## The defect formation energy across point defects in crystals that contain carbon: finding a match to a target

Using PBEsol in Quantum ESPRESSO, we calculate the defect formation energy of 9 point defects in crystals that contain carbon one at a time until one comes to 4.377 eV, within 0.100 eV. For reference, the table below lists the maximum shift of a host atom of every candidate, taken from earlier calculations.

```json
[
  {"candidate": "ZrTa4C5", "crystal structure": "I4/m", "defect": "Ta vacancy, cell of 29 atoms", "max. shift of a host atom (Å)": 0.114},
  {"candidate": "Hf2TaC3", "crystal structure": "P-3m1", "defect": "C vacancy (next to 6 Hf), cell of 23 atoms", "max. shift of a host atom (Å)": 0.072},
  {"candidate": "ZrHfCN", "crystal structure": "R3m", "defect": "C interstitial, cell of 29 atoms", "max. shift of a host atom (Å)": 0.338},
  {"candidate": "In2CS", "crystal structure": "R3m", "defect": "In vacancy (4-fold site), cell of 27 atoms", "max. shift of a host atom (Å)": 0.370},
  {"candidate": "Ti3AlC", "crystal structure": "Pm-3m", "defect": "C vacancy, cell of 39 atoms", "max. shift of a host atom (Å)": 0.047},
  {"candidate": "Zr3CN2", "crystal structure": "P-3m1", "defect": "Zr vacancy (next to 6 N), cell of 23 atoms", "max. shift of a host atom (Å)": 0.111},
  {"candidate": "NbVC", "crystal structure": "P3m1", "defect": "V-on-Nb antisite, cell of 27 atoms", "max. shift of a host atom (Å)": 0.032},
  {"candidate": "SiC", "crystal structure": "zinc blende", "defect": "C-on-Si antisite, cell of 54 atoms", "max. shift of a host atom (Å)": 0.205},
  {"candidate": "Si2CO6", "crystal structure": "C2", "defect": "O vacancy (site 3 of 3), cell of 35 atoms", "max. shift of a host atom (Å)": 0.607}
]
```

The choice is guided by what earlier results show for point defects in crystals that contain carbon, namely that a larger maximum shift of a host atom mostly comes with a higher defect formation energy.

For the first candidate, the C vacancy in Ti3AlC, the calculation gives 2.449 eV. That is too low, so next we take a crystal with a larger maximum shift of a host atom: the C-on-Si antisite in SiC, whose maximum shift of a host atom is 0.205 Å. It gives 3.122 eV. Since this falls short, we choose a candidate with a larger maximum shift of a host atom, namely the C interstitial in ZrHfCN (0.338 Å). Its result is 4.431 eV. This result is within the tolerance of the target value, so the search stops, having needed three runs.